Among 12 films that contain gallium, the aim was to find one with an ionisation energy of 4.20 eV within 0.05 eV. The ionisation energy was calculated for one candidate at a time with r2SCAN+rVV10 in VASP. These calculations were performed on structures previously relaxed with PBEsol. Values of the band gap from earlier calculations are given for all candidates in the table that follows.

| candidate | crystal structure | film | band gap (eV) |
|---|---|---|---|
| GaInSb2(11-20) | P3m1 | 8.9 Å | 1.1 |
| Ga4AsPN2(11-20) | – | 7 Å, P at the surface | 0.9 |
| GaCuSeS(11-20) | P3m1 | 7.7 Å | 1.0 |
| Ga2In2AsP2N(11-20) | – | 8 Å, N at the surface | 1.3 |
| GaAgSeS(010) | Cc | 12.3 Å | 1.7 |
| GaBi(110) | zinc blende | 9.0 Å | 0.2 |
| GaInN2(11-20) | P3m1 | 10.1 Å | 1.0 |
| Li2Ga2SeS3(11-20) | – | 8 Å, Se at the surface | 2.4 |
| ScGaO3(10-10) | P6_3/mmc | 8.6 Å | 1.9 |
| Ga5Sb4As(010) | Cm | 4.3 Å | 1.2 |
| LiGaS2(11-20) | – | 8 Å, S at the surface | 2.6 |
| GaBiO3(11-20) | R3c | 5.5 Å | 2.8 |

The choice was guided by earlier results for films that contain gallium, in which a larger band gap mostly went with a higher ionisation energy. Starting with ScGaO3(10-10), we obtained 5.48 eV. Since the value exceeded the target, the next candidate had a smaller band gap. This was GaBi(110) (0.2 eV), which gave 4.19 eV. This crystal met the requirement, and the search ended after two runs.